This search goes through 12 crystals that contain potassium looking for a longitudinal speed of sound of 4.73 km/s (tolerance 0.10 km/s). Each candidate is calculated on its own, using PET-OMat-S in UPET 0.3.1. The candidates with their known mean atomic mass:

| candidate | structure | mean atomic mass (u) |
|---|---|---|
| KNa2Bi | Heusler | 73.51 |
| KHf2FeO6 | Pmmm | 54.79 |
| Cs2KLiCl4 | P4mm | 56.71 |
| KMnO2 | I-42d | 31.51 |
| KNbCdWO6 | F-43m | 52.42 |
| K4CuAs2 | R-3m | 52.83 |
| K3BaSe2Br | P4/mmm | 70.35 |
| KTiH3 | cubic perovskite | 18.00 |
| Cs3KAg2As2 | Pm | 100.43 |
| K4CdAsP | R3m | 53.53 |
| KLi6Sc | R-3m | 15.71 |
| K3BaSe2Cl | P4/mmm | 64.00 |

Earlier work on crystals that contain potassium suggests a rule of thumb: where the mean atomic mass is higher, the longitudinal speed of sound is mostly lower. We follow it here.

The first run is K3BaSe2Br, giving 3.36 km/s.

That falls short. Trying a lower mean atomic mass with K4CuAs2 (52.83 u) gives 3.26 km/s.

That went the wrong way for K4CuAs2. Mean atomic mass clearly isn't the whole story, but the search goes on. Since the value lies below the target, we turn to a crystal with a lower mean atomic mass, namely KTiH3 with 18.00 u, and obtain 5.82 km/s.

From a straight line through the last two results, we'd want a mean atomic mass near 32.83 u. KMnO2 comes nearest (31.51 u) and gives 4.75 km/s.

So this crystal is the one the search was after. Done after four runs.